## Locating the biaxial strain in the (11-20) plane that yields the required density in TaSi2 (P6_422)

To find the biaxial strain in the (11-20) plane giving TaSi2 (P6_422) a density of 9.27 g/cm³ (tolerance 0.01 g/cm³), a series of MACE-MPA-0 calculations was carried out in MACE 0.3.16. The settings open to calculation are limited to -2.25, -1.5, -0.75 and 0 %.

The initial calculation, at -2.25 %, returns 9.37 g/cm³. At this stage the result is too high. It is known that stretching a crystal usually lowers its density, so the search moved to -1.5 %, which gave 9.27 g/cm³. This meets the target within the tolerance, so the search is complete after two runs.